The target is a mean nearest-neighbour distance of 2.1916 Å for Ga3AsPN (P3m1), with a tolerance of 0.0007 Å. Runs with PET-OMAD-S in UPET are made at different values of the biaxial strain in the (11-20) plane until it is met. The accessible settings are limited to 0, +1.2, +2.4 and +3.6 %.

Starting at +3.6 %, the calculation returns 2.1938 Å. The value so far is too high. It is known that stretching a crystal usually moves its atoms apart. The next run therefore uses +2.4 %, which gives 2.1903 Å. The search ends without a setting inside the tolerance. The target of 2.1916 Å falls between the results for the adjacent settings +2.4 % and +3.6 %. The better of these is +2.4 %, which gives 2.1903 Å. Interpolating linearly between them gives roughly +2.8 %.